To find an effective hole mass of 4.9 mₑ, within 0.1 mₑ, among 8 crystals of space group C2/m, I ran RPBE calculations in SIESTA for one candidate after another. Before these calculations, the structures were relaxed with a different method, PBEsol. The band gap of each candidate is known from earlier calculations and is listed below.

\begin{tabular}{lr}
\hline
candidate & band gap (eV) \\
\hline
NaCrO2 & 1.8 \\
Sc3Al2GaN6 & 0.8 \\
CrAgO2 & 1.0 \\
Sc5InN6 & 0.4 \\
CrAuO2 & 0.8 \\
LiCrO2 & 1.6 \\
Al4SiO8 & 4.7 \\
Sc3AlGa2N6 & 0.5 \\
\hline
\end{tabular}

The choice of the next candidate is guided by earlier results for crystals of space group C2/m, in which a larger band gap mostly coincided with a larger effective hole mass.

For the first candidate, Sc3Al2GaN6, the effective hole mass comes out as 0.3 mₑ. That is too low, so the next candidate should have a larger band gap: Al4SiO8, at 4.7 eV. It gave 4.9 mₑ. The target is met by Al4SiO8, with 4.9 mₑ. In total, two runs were needed.